Which of 12 crystals of four elements has a maximum atomic spin moment of 2.90 μB, within 0.07 μB? To answer this, the maximum atomic spin moment of one candidate after another is calculated with PBE in VASP.

Earlier calculations provide the mean nearest-neighbour distance for every candidate. These values are collected in the following table.

```
candidate           mean nearest-neighbour distance (Å)
Mn6Ni2CN (P4/mmm)                                 2.074
Fe3Ni4Pd4Pt (Pmm2)                                2.585
TiCrCN (Cm)                                       2.079
MnFeCo5Pt (Pmmm)                                  2.489
Cd2FeAgTe4 (Cm)                                   2.702
MnFeBi2O6 (P4/mmm)                                2.090
LaLuCrGa6 (F-43m)                                 2.652
MnFePdPt (Pmmm)                                   2.692
Fe5NiGeSn (Amm2)                                  2.521
SrFe2SnO6 (P4/mmm)                                2.080
Zr2HfVN4 (Pmm2)                                   2.210
Mn2Cd4Te3Se3 (Pm)                                 2.678
```

Among crystals of four elements, a larger mean nearest-neighbour distance has mostly gone together with a larger maximum atomic spin moment in earlier results, and the search uses this as a guide.

The first candidate is Mn6Ni2CN, and its maximum atomic spin moment comes out as 2.69 μB. The result lies below the target, so the next choice is MnFeBi2O6, with a larger mean nearest-neighbour distance of 2.090 Å. This gives 3.25 μB. The value is above the target. The next candidate therefore has a smaller mean nearest-neighbour distance: TiCrCN, at 2.079 Å, gives 1.93 μB. Since the last result is too low, SrFe2SnO6 is chosen next for its larger mean nearest-neighbour distance of 2.080 Å. The calculation gives 2.85 μB. That value is close enough to the target of 2.90 μB, so this crystal is the one sought.